One at a time, candidates from 13 crystals of space group Ibam are calculated with PBE in VASP 6.6.1 until one shows a density of 2.829 g/cm³, within 0.100 g/cm³. The search can draw on the mean atomic mass of each candidate, already known and given in the table below.

```
candidate,mean atomic mass (u)
BeTe2,88.1
AlGa3N2,44.0
ZnSn2N2,66.2
In2CdO2,74.8
BeSe2,55.7
AlN,20.5
PN2,19.7
BP,20.9
SiC,20.0
Rb3YP2,67.9
Zr,91.2
SnBi2Sb2,156.0
K2MnRu2,67.1
```

The choice of candidates rests on earlier results for crystals of space group Ibam: in these, a higher mean atomic mass usually comes with a higher density. The search starts with In2CdO2, which gives 6.183 g/cm³. Too high a result calls for a lower mean atomic mass. The choice falls on PN2, whose mean atomic mass is 19.7 u, and it gives 2.492 g/cm³. A straight line through the last two results puts the target at a mean atomic mass of about 24.7 u. Among the crystals left, BP comes nearest, with 20.9 u, and it gives 2.811 g/cm³. This crystal meets the target, and the search ends after three runs.